The aim is to find, among 12 crystals of three elements, one with a mean nearest-neighbour distance of 2.4241 Å to within 0.0300 Å. I compute the mean nearest-neighbour distance for one candidate at a time using rev-vdW-DF2 in CP2K. Below, the candidates are listed with their mean atomic mass, which is already known.

```
candidate,mean atomic mass (u)
TiTaSi (P-62m),85.63
YGa2N3 (Immm),45.06
AlWB (Cmcm),73.88
WSnTe4 (P3m1),135.49
Ge4SeS3 (R3m),58.21
Pb2SeS (R-3m),131.36
TaSbSe4 (P-6m2),103.10
Zn2SeS (P-4m2),60.45
Bi2TeS2 (R-3m),121.94
ReAsF (P-6m2),93.38
Ge2Sb2S5 (Cm),61.01
ZrRuP (P-62m),74.42
```

I guide the selection by a trend seen in earlier results for crystals of three elements: a higher mean atomic mass mostly comes with a larger mean nearest-neighbour distance.

I begin with TaSbSe4 and find a mean nearest-neighbour distance of 2.7374 Å.

Since the value is too high, the next candidate should have a lower mean atomic mass. I take AlWB (73.88 u), which yields 2.1687 Å.

A linear estimate from the last two points gives a mean atomic mass of about 87.00 u. I therefore calculate TiTaSi, with 85.63 u the closest remaining, and get 2.5745 Å.

A straight line through the last two results puts the target at a mean atomic mass of about 81.28 u. Of the remaining candidates, ZrRuP (74.42 u) comes closest and gives 2.5530 Å.

I stopped the search once no untried candidate remained with mean atomic mass between 73.88 u and 74.42 u, the range implied by my results and by the search rule. In total I made four runs. The closest I came was ZrRuP's 2.5530 Å.